Screening films with (11-20) faces for a target electron affinity

Which of 10 films with (11-20) faces has an electron affinity of 3.6 eV, within 0.1 eV? The electron affinity is calculated with HSE06@PBE in GPAW, one candidate at a time. Structures had been relaxed with PBEsol before these calculations.

Earlier calculations provide the band gap of every candidate, listed below.

```
candidate       crystal structure             film  band gap (eV)
MgCdSe2(11-20)               R-3m            7.9 Å          1.391
ZrSiC2(11-20)              P6_3mc            5.0 Å          0.822
GaInS3(11-20)                 R3c           12.7 Å          2.438
Cd2TeSe(11-20)               P3m1            6.7 Å          2.431
Mg2SeS(11-20)                R-3m            3.8 Å          2.829
SiC(11-20)               wurtzite  6.2 Å, H-capped          4.418
Al2SbP(11-20)                P3m1            8.2 Å          1.826
LaAgF4(11-20)                R-3m            8.3 Å          4.594
Na3YCl6(11-20)                R-3            7.0 Å          6.118
Ga2InP3(11-20)               P3m1            3.9 Å          2.542
```

For films with (11-20) faces, earlier results link a larger band gap mostly to a smaller electron affinity. The search uses this to choose candidates.

Ga2InP3(11-20) comes first and gives 3.4 eV.

The result is too low, so Cd2TeSe(11-20) follows, with a smaller band gap of 2.431 eV. It yields 3.6 eV.

This crystal meets the target 3.6 eV within the tolerance and ends the search after two runs.